### Search among crystals that contain niobium for a given minimum direct gap

The question is which of 14 crystals that contain niobium has a minimum direct gap of 1.6 eV, within 0.1 eV. I calculate the minimum direct gap with LDA in Quantum ESPRESSO, one candidate at a time. The crystal structures were relaxed beforehand with PBE. The table below gives the known mean atomic mass of each candidate.

| candidate | mean atomic mass (u) |
|---|---|
| Rb3NbO8 (I-42m) | 39.78 |
| Na3NbO8 (I-42m) | 24.16 |
| TaNbCu2S6 (Pmc2_1) | 59.33 |
| TaNbAu2S6 (Pmc2_1) | 86.02 |
| NbAg3O4 (C2/c) | 60.06 |
| TaNbAg2O6 (Cm) | 58.56 |
| LaYNb2O8 (C2) | 45.13 |
| K3NbO8 (I-42m) | 28.18 |
| Ta3NbO10 (Amm2) | 56.84 |
| LiNbO2 (P6_3/mmc) | 32.96 |
| LiNbO3 (R3c) | 29.57 |
| Rb2TaNbO6 (P4/mmm) | 54.08 |
| YNbO4 (P2/c) | 40.97 |
| Mg4NbAlO8 (I-4) | 24.65 |

Earlier results for crystals that contain niobium show that those with a higher mean atomic mass mostly have a smaller minimum direct gap. This relation guides the choice among the candidates.

Starting with LaYNb2O8, I obtain a minimum direct gap of 3.7 eV.

Above the target, so next comes TaNbAu2S6, whose mean atomic mass is higher at 86.02 u. It gives 0.2 eV.

Below the target, so next comes NbAg3O4, whose mean atomic mass is lower at 60.06 u. It gives 1.4 eV.

A straight line through the last two points gives a target mean atomic mass of roughly 55.73 u. Among those left, Ta3NbO10 is closest at 56.84 u, and its result is 2.6 eV.

The value lies above the target, which points to a higher mean atomic mass. The next candidate is TaNbCu2S6, with 59.33 u, and it yields 0.3 eV.

The value lies below the target, which points to a lower mean atomic mass. The next candidate is TaNbAg2O6, with 58.56 u, and it yields 1.7 eV.

The result meets the target value 1.6 eV, so this is the crystal I was looking for.